We want to know at what share of Zn replaced by Mg the band gap of KZn4AsO3 (P-6m2) comes to 0.7 eV, give or take 0.1 eV. To find out, we run LDA in GPAW. Before running these calculations, we relaxed all structures with PBE. The available settings are 0, 25, 50, 75 and 100 %. Nothing in between can be computed.

The first setting is 0 %, which gives 0.0 eV. The first run used the setting at one end of the range, and its result was too low. That leaves only the settings on one side, so the next run uses 50 %, which gives 0.4 eV. The last step went the right way but not far enough, so we go further, to 75 %. That gives 0.7 eV. This value is close enough to the target, and we stop after three runs.